The aim is to find the pressure at which the density of Sn (I4_1/amd) reaches 7.23 g/cm³, within 0.02 g/cm³. Calculations with PET-OMat-S in UPET answer this. Calculations could be carried out at 0, 1, 2 and 3 GPa and at no other settings.

We begin at 0 GPa. The result is 6.92 g/cm³.

The value obtained so far is too low. Since pressure raises the density, the search moves to 1 GPa. This run gives 7.08 g/cm³.

Fitting a straight line to the last two runs points to about 1.9 GPa. We take 2 GPa as the nearest option. The result is 7.22 g/cm³.

This value meets the target of 7.23 g/cm³ within the tolerance. The search is complete.